Identifying one of the point defects in crystals that contain selenium with a specified maximum gap near the Fermi level

Among 12 point defects in crystals that contain selenium, a crystal with a maximum gap near the Fermi level of 0.70 eV is sought, within a tolerance of 0.02 eV. Each candidate is calculated in turn, with rev-vdW-DF2 in VASP.

For each candidate, the change in volume per atom is available from earlier work and is summarised here.

| candidate | crystal structure | defect | change in volume (%) |
|---|---|---|---|
| W4Te2Se3S3 | P3m1 | Cl-doped, cell of 36 atoms | −1.22 |
| W3MoTe2Se6 | Pmm2 | I-doped, cell of 24 atoms | −0.48 |
| Ge2SnTe2Se | P3m1 | S-doped, cell of 24 atoms | −0.83 |
| W4Te3Se5 | Cm | 20% P | −1.20 |
| Mo2Te3Se | P3m1 | 8.33% Bi | −0.47 |
| MoTeSe | P3m1 | 8.33% Nb | 0.08 |
| WMoTe2SeS | Cm | Ta-doped, cell of 24 atoms | 0.41 |
| WMoTe2Se2 | P-6m2 | I-doped, cell of 24 atoms | 1.72 |
| SnSe2 | CdI2 type | Hf-doped, −1% biaxial strain in the (0001) plane, cell of 27 atoms | 0.24 |
| SnBiSbSe4 | R3m | As-doped, cell of 28 atoms | −1.70 |
| WMo3Te4Se4 | P-6m2 | 8.33% Bi | 0.61 |
| Mo2SeS3 | P2_1/m | Te-doped, cell of 24 atoms | 2.05 |

For point defects in crystals that contain selenium, previous results indicate that the maximum gap near the Fermi level is mostly larger when the change in volume per atom is larger. This is used to order the candidates. The search began with MoTeSe with 8.33% Nb. Its maximum gap near the Fermi level came out as 0.35 eV. Too low. Following the rule of thumb, Te-doped Mo2SeS3 was chosen next for its larger change in volume per atom of 2.05 %, and it gave 0.70 eV. The result matches the target of 0.70 eV, so this is the crystal that was looked for. The search took two runs.